**Ti2CN (P4/mmm): the strain along [100] under uniaxial stress needed for a target volume per atom**

Calculations with PBEsol in VASP determine at which strain along [100] under uniaxial stress the volume per atom of Ti2CN (P4/mmm) reaches 9.67 Å³, to within 0.01 Å³. No setting other than -1.6, -0.8, 0, +0.8 and +1.6 % can be run.

Run one, at 0 %: 9.58 Å³. The current value is too low, and stretching a crystal usually gives it more volume. This points to +1.6 % as the next setting. It gives 9.67 Å³. This matches the target within the tolerance. The search ends here, after two runs.